For AlFeCo2 (Heusler), the share of Al replaced by In is varied until the volume per atom equals 11.117 Å³ within 0.080 Å³. Each run uses PBEsol in VASP. Only the settings 0, 33.3, 66.7 and 100 % are accessible to the calculations.

Starting point: 100 %, with a result of 12.722 Å³. Because the starting setting lies at the edge of the range and its result is too high, the remaining settings all lie on one side. Of these, 33.3 % is run next and yields 11.665 Å³. The value approached the target but did not reach it. The next setting, 0 %, lies further on and gives 11.119 Å³. That lies within the tolerance, so no further run is needed. Total: three runs.